**Band gap of SiPbS3 (R3c) as a function of strain along [0001] under uniaxial stress**

We want the strain along [0001] under uniaxial stress at which SiPbS3 (R3c) has a band gap of 1.32 eV, to within 0.01 eV. The runs below use WC in GPAW 26.7.0. Keep in mind that the calculations are available at -2, -1, 0, +1 and +2 % and at no other settings.

The first run, at +1 %, gives 1.36 eV. Too high. One run is not enough to know which way to go, so the next run is at -1 %. It gives 1.29 eV. A straight line through the last two runs reaches the target at about -0.1 %. The nearest available setting is 0 %, which gives 1.32 eV. That result is close enough to the target, and the search ends.